ZnCdTe2 (P-4m2): the pressure that gives a wanted band gap

Question: which pressure gives ZnCdTe2 (P-4m2) a band gap of 1.351 eV, to within 0.020 eV? Runs with VASP at the r2SCAN level settle it. No setting other than 0, 1.5, 3 and 4.5 GPa can be run.

The run at 3 GPa comes first and gives 1.572 eV. The value is too high. With only one point, the direction is unclear, so we try 0 GPa, which gives 1.344 eV. This lies close enough to the target of 1.351 eV, and the search is complete after two runs. Exactly 1.351 eV would follow at roughly 0.09 GPa, interpolated between runs.